**The biaxial strain in the (001) plane at which SiC (zinc blende) reaches the target volume per atom**

At which biaxial strain in the (001) plane does the volume per atom of SiC (zinc blende) reach 10.22 Å³, within 0.02 Å³? Calculations with non-SCC DFTB in DFTB+ are used to find out. The accessible settings are limited to -3, -2, -1 and 0 %.

Run one is made at 0 % and gives 10.53 Å³. The current result is too high, and stretching a crystal usually gives it more volume. This points to −2 % as the next setting. The run there gives 10.23 Å³. The search ends here, after two runs. The result is within the tolerance.